# Locating a chosen Young's modulus among crystals that contain vanadium

We ask which of 10 crystals that contain vanadium has a Young's modulus of 395 GPa, within 10 GPa. We compute the Young's modulus for one candidate at a time with PET-OMAD-S in UPET 0.3.1.

The following table lists the volume per atom of every candidate from earlier calculations.

```
candidate	structure	volume per atom (Å³)
VAlFe2	Heusler	11.2
Ta10NbV	C2/m	17.3
Ti4VC5	R-3m	9.6
VW4	Fmmm	15.2
V2W	cubic Laves	13.7
TaV4Si3	I4/mcm	13.4
VSe	WC type	14.8
VWO4	Cmmm	10.3
TiVGe2	Pmm2	14.7
Ta3V	Fm-3m	16.6
```

In earlier results for crystals that contain vanadium, a larger volume per atom usually accompanies a lower Young's modulus. Candidates are chosen with this in mind.

We start with Ta3V, which gives 66 GPa. Since the value is below the target, we try VWO4, with a smaller volume per atom of 10.3 Å³. This gives 329 GPa. The result is too low. We therefore pick a crystal with a smaller volume per atom: Ti4VC5, at 9.6 Å³. It gives 398 GPa. With this result inside the tolerance, the search identifies this crystal and stops.